To find a mean nearest-neighbour distance of 2.5866 Å, within 0.0300 Å, among 15 crystals that contain palladium, I ran PBE calculations in SIESTA for one candidate after another.

The mean atomic mass is already known for all candidates:

```
candidate           mean atomic mass (u)
Co2Pd4SiGe2 (Pm)                   79.65
BaPd2As2 (C2/m)                   100.00
HfFePdSi2 (I-4m2)                  79.39
NiPdPtRu (Pmmm)                   115.32
CoPd3Te2SeS (P3m1)                 93.05
Fe2Co3Pd3 (P-4m2)                  75.97
LuPd3 (Cu3Au type)                123.56
CoPdSi2 (P4mm)                     55.38
Cs2PdI2F4 (C2/m)                   78.00
InPd2 (P6_3/mmc)                  109.22
CrPdO2 (C2/m)                      47.60
PdO (P4_2/mmc)                     61.21
CuPd (CsCl type)                   84.98
Ni3PdSi8 (Cmmm)                    42.26
Ni4PdPt3Si8 (Pm)                   71.94
```

Among crystals that contain palladium, a higher mean atomic mass has generally gone together with a larger mean nearest-neighbour distance in earlier results. The selection here is guided accordingly.

The first candidate is HfFePdSi2, with a calculated mean nearest-neighbour distance of 2.4475 Å.

The value is too low. Moving to a higher mean atomic mass, the next candidate was BaPd2As2, with 100.00 u, and it gave 2.7514 Å.

Draw a straight line through the last two points. It reaches the target at a mean atomic mass of roughly 88.82 u. CuPd, at 84.98 u, is the closest match left. It gives 2.6062 Å.

This crystal is therefore the one that was sought.